Goal: a lattice parameter a of 5.62 Å for AgBr (rock salt), within 0.01 Å, by varying the pressure. All runs use PET-OMat-S in UPET. Runs are possible only at 0, 1.5, 3 and 6 GPa.

Run 1 at 0 GPa: 5.84 Å. It is known that pressure usually shortens the lattice parameters. As the value so far is too high, 1.5 GPa is chosen next and yields 5.77 Å. Drawing a straight line through the last two runs puts the target at about 4.7 GPa. The run at 6 GPa, nearest to it, gives 5.62 Å. With this result inside the tolerance, the search for 5.62 Å is complete.